## A worked example: setting the density of ZrHfO4 (I4_1/a) through the biaxial strain in the (001) plane

Our question concerns ZrHfO4 (I4_1/a): for which biaxial strain in the (001) plane is its density equal to 8.367 g/cm³, within a tolerance of 0.010 g/cm³? We answer it by calculation, using VASP with r2SCAN. Only the settings -1, -0.5, 0, +0.5 and +1 % are available for the calculations.

Our starting point is 0 %, which gives 8.306 g/cm³. Our result is too low, and we use what is known to decide the next step. As stretching a crystal usually lowers its density, the appropriate setting is -1 %. With it we obtain 8.437 g/cm³. Assuming a straight line through the two most recent points, we expect the target at about -0.47 %. The run at -0.5 %, the nearest available setting, gives 8.371 g/cm³. Since this value is close enough to the target of 8.367 g/cm³, the search is complete. It took three runs.